Search among crystals of two elements for a set minimum direct gap

The aim is to find which of 13 crystals of two elements has a minimum direct gap of 3.53 eV, to within 0.30 eV. The minimum direct gap is calculated for one candidate at a time with HSEsol in VASP. Structural relaxation was carried out separately, with LDA, before these values were calculated.

For each candidate, the mean atomic mass is known in advance:

```
candidate  structure  mean atomic mass (u)
GeTe             R3m                   100
GeO2          P3_121                    35
TiO2          P3_121                    27
SiO2        P4_12_12                    20
SrH2          rutile                    30
Si3Sn           P3m1                    51
CaH2          rutile                    14
SrS        rock salt                    60
SiGe9            R3m                    68
MgH2          rutile                     9
WO3        ReO3 type                    58
SiO2          C222_1                    20
PbTe       rock salt                   167
```

For crystals of two elements, previous results suggest that the minimum direct gap is mostly smaller when the mean atomic mass is higher, and the candidates are chosen with this in mind.

1. The first candidate is TiO2, with a minimum direct gap of 5.22 eV.
2. As the result is too high, the search moves to a higher mean atomic mass, choosing SrS (60 u). This gives 3.74 eV.

This is the crystal being sought, so the search ends here.